# Search over biaxial strain in the (010) plane for a chosen density in Si3SnO8 (C2/m)

Runs with PET-OMat-S in UPET 0.3.1 are used to find the biaxial strain in the (010) plane at which Si3SnO8 (C2/m) has a density of 5.267 g/cm³, to within 0.010 g/cm³. Calculations are available only at the following settings: -3, -2, -1 and 0 %.

The first setting tried is 0 %, and the value there is 5.053 g/cm³.

As the result to date is too low, and because stretching a crystal usually lowers its density, the search moves to −2 %. This gives 5.196 g/cm³.

A linear estimate based on the last two runs gives about −3.0 %. Taking the nearest available setting, −3 %, the result is 5.267 g/cm³.

The result agrees with the target of 5.267 g/cm³ within the tolerance, so the search stops here.